In this part we want to find the pressure at which the volume per atom of Rb2O (antifluorite) reaches 24.28 Å³, within 0.07 Å³. To answer this we ran calculations with SCAN in VASP 6.6.1. Our choice was restricted to the settings we could actually run, which were 0, 0.5, 1, 1.5 and 2 GPa.

We started at 0 GPa and got 25.45 Å³. Since pressure lowers the volume per atom and our value was too high, it made sense to try 0.5 GPa next. That run gave 25.03 Å³.

Following a straight line through the two latest points, the target should be at roughly 1.39 GPa. At 1.5 GPa, the closest setting available, we get 24.30 Å³. With 24.30 Å³ at 1.5 GPa, the target is met. Altogether this took three runs.